# The biaxial strain in the (0001) plane required for a prescribed density in GeSn (R-3m)

This search targets a density of 5.439 g/cm³ (within 0.020 g/cm³) for GeSn (R-3m) by varying the biaxial strain in the (0001) plane. All runs use PBEsol in VASP 6.6.1. For this question I was limited to -1.5, 0, +1.5 and +3 %.

At 0 %, the first calculation yields 5.559 g/cm³. At this point my result was too high. It is known that stretching a crystal usually lowers its density, so the next setting I chose was +1.5 %, and it yielded 5.440 g/cm³. This is close enough to 5.439 g/cm³ to meet the tolerance, and I stopped there.